This memo tracks a search on Sc (hcp). The pressure is varied until the density of states near the Fermi level is 1.88 states/eV per atom within 0.01 states/eV per atom. All runs use PBE in VASP. Results can be obtained only for 0, 1.5, 3 and 4.5 GPa.

First run, at 0 GPa: 2.01 states/eV per atom. The first run used a setting at the end of the range. Its result was too high. Only settings on one side remain. The next run uses 1.5 GPa. It gives 1.96 states/eV per atom.

The last two points, joined by a straight line, hit the target near 3.9 GPa. Next run: 4.5 GPa. Result: 1.88 states/eV per atom. This is within the tolerance. The search ends after three runs.